We search 16 crystals of space group I4/mmm for a mean nearest-neighbour distance of 2.4098 Å within 0.0300 Å, running PBEsol in VASP for one candidate after another. The mean atomic mass of each candidate is already known:

```
candidate,mean atomic mass (u)
LaPd2Si2,82
TaAl2,78
LiAu8,176
K2CrF4,29
Ca2CdN2,44
CeNi2As2,81
Ba2Hg3As2O2,118
Ca,40
PdBi2,175
FeNi2,58
YIn2BN4,48
SrAl2Ag2,71
RbFe2As2,69
Y2Sc2InN5,45
BaZn2P2,66
Fe4Co,56
```

Earlier results for crystals of space group I4/mmm show that those with a higher mean atomic mass mostly have a larger mean nearest-neighbour distance. This guides the choice of the next candidate.

The first candidate is BaZn2P2, with a mean nearest-neighbour distance of 2.6361 Å. The result is above the target. We move to a lower mean atomic mass and try Ca2CdN2 (44 u), which gives 2.1789 Å. Joining the last two results by a straight line gives a mean atomic mass of about 55 u. Fe4Co, with 56 u, is nearest among those left and yields 2.4205 Å. This is the crystal the search was looking for.